At which pressure does the lattice parameter a of Si8SnC (R3m) come to 3.7640 Å, within 0.0070 Å? The following runs with GFN1-xTB in tblite settle this. The available settings are 0, 3, 6 and 9 GPa. Calculations at any other setting cannot be requested.

The search begins with a run at 3 GPa, which gives 3.8098 Å. So far the result is too high, and pressure usually shortens the lattice parameters. The search therefore moves to 6 GPa, on the side that corrects this, and obtains 3.7653 Å. Since this is close enough to 3.7640 Å, within the tolerance, no further runs are needed. The search took two runs in total.